The aim was to find the pressure that brings the lattice parameter a of TiSe2 (CdI2 type) to 3.423 Å, within a tolerance of 0.002 Å, on the basis of LDA calculations carried out in CP2K. Runs can be carried out only at 0, 0.5, 1, 1.5 and 2 GPa, with no intermediate settings.

The first run, at 0 GPa, gives 3.453 Å. With the current value too high, the choice of the next setting follows from the fact that pressure usually shortens the lattice parameters. Accordingly, 0.5 GPa is calculated next and yields 3.445 Å.

According to a linear estimate from the last two runs, the target is reached at about 1.87 GPa. At 2 GPa, the closest available setting, we find 3.422 Å. The value is within the tolerance, which ends the search.